## Searching crystals of two elements for a target density

The question here is which of 12 crystals of two elements has a density of 9.1 g/cm³, within 0.6 g/cm³, with the density calculated for one candidate at a time at the PW91 level in VASP 6.6.1.

Listed below is the known mean atomic mass of each candidate crystal.

```
candidate,structure,mean atomic mass (u)
HfPt,CsCl type,186.79
PdPt3,P4/mmm,172.91
AgMo,WC type,101.91
NbRh,NiAs type,97.91
MgSe,rock salt,51.64
NiSi2,fluorite,38.29
Si7Ge,P-43m,33.65
SiGe,Pmma,50.36
TiSi2,fluorite,34.68
Na2F,CdI2 type,21.66
ZrIr3,P6_3/mmc,166.97
YCd3,Fm-3m,106.53
```

Among crystals of two elements, earlier results indicate that a higher mean atomic mass mostly goes together with a higher density, which served as a guide in selecting the next candidate.

Beginning with ZrIr3, one obtains a density of 17.4 g/cm³. The value lies above the target, which points to a candidate whose mean atomic mass is lower. For NbRh, with 97.91 u, the result is 8.9 g/cm³. As this result meets the target within the tolerance, this crystal is the one being looked for, and the search was complete after two runs.